We are given 11 crystals that contain oxygen and need one with a density of 9.02 g/cm³, to within 0.20 g/cm³. Candidates are calculated one by one using PET-MAD-S 1.6+D3(BJ) in UPET.

The mean atomic mass of each candidate is already known and listed below.

```
candidate      structure  mean atomic mass (u)
LiGaO2          P6_3/mmc                    27
SrRu2O6            P-31m                    43
V2O5                 P-1                    26
H2C6S2I2O            P-1                    31
Ti3Cu2P6TeO24         R3                    27
SnO2              rutile                    50
TiO2              P3_121                    27
SnO2                Pa-3                    50
PbO               P4/nmm                   112
ZnCdO2              P3m1                    52
Li2VBiO6              R3                    37
```

Among crystals that contain oxygen, earlier results show that the density is mostly higher where the mean atomic mass is higher. This rule guides the search.

To start, we take ZnCdO2, which gives 6.34 g/cm³. To bring the value up, the next candidate has a higher mean atomic mass: PbO (112 u). It returns 8.93 g/cm³. That result matches the target of 9.02 g/cm³, and the search stops after two runs.